Among 10 crystals of space group C2/c, find one with a band gap of 1.62 eV (tolerance 0.20 eV). Calculations: PBE0@PBE in GPAW, one candidate per run. Relaxation was done separately, with PBE. Known mean atomic mass of each candidate:

```
candidate  mean atomic mass (u)
GeO2                         35
Li2CO3                       12
Si5Sn3                       62
CaAlF5                       23
MgGeO3                       29
CaMgSi2O6                    22
MgSiO3                       20
LiBiO3                       53
MgZnO2                       30
K3GaP2                       41
```

Going by past results for crystals of space group C2/c, those with a higher mean atomic mass mostly show a smaller band gap, and the candidate is chosen accordingly.

MgGeO3 goes first and gives a band gap of 5.45 eV. Since the value is too high, the next candidate is LiBiO3, whose mean atomic mass is higher (53 u). Result: 2.81 eV. Too high. A higher mean atomic mass should help, so Si5Sn3 (62 u) comes next and yields 1.52 eV. It matches 1.62 eV, which ends the search after three runs.